Goal: find the pressure at which the lattice parameter a of K2Te (antifluorite) equals 7.881 Å to within 0.040 Å. Method: revTPSS calculations in VASP. Only the following settings can be used in a run: 0, 1.5, 3 and 4.5 GPa.

Starting at 0 GPa, the calculation gives 8.243 Å. The next run uses 1.5 GPa and gives 7.989 Å. This choice follows from two facts: the value so far is too high, and pressure usually shortens the lattice parameters. The last step went the right way but not far enough. The next run is further on, at 3 GPa. It gives 7.811 Å. The target of 7.881 Å lies between the results of 1.5 GPa and 3 GPa. These two settings are neighbours, so there is nothing left to try between them, and neither result is within the tolerance. The closer result belongs to 3 GPa, at 7.811 Å. By linear interpolation, the target would be reached at about 2.4 GPa.